### Matching a set shortest interatomic distance for MgO (rock salt) by varying the biaxial strain in the plane normal to [111]

Runs with PBEsol in the unnamed code are used to determine the biaxial strain in the plane normal to [111] at which MgO (rock salt) has a shortest interatomic distance of 2.097 Å, within 0.002 Å. Calculations are available only at -1.03, 0, +0.76, +2.47 and +2.61 %.

The search begins at 0 %, which gives 2.107 Å.

At this stage the result is too high. It is known that stretching a crystal usually moves its atoms apart, so the search moved to −1.03 %, which gave 2.096 Å.

The result is within the tolerance, and no further runs are needed.

An interpolation between the runs puts the point of exactly 2.097 Å at roughly −0.936 %.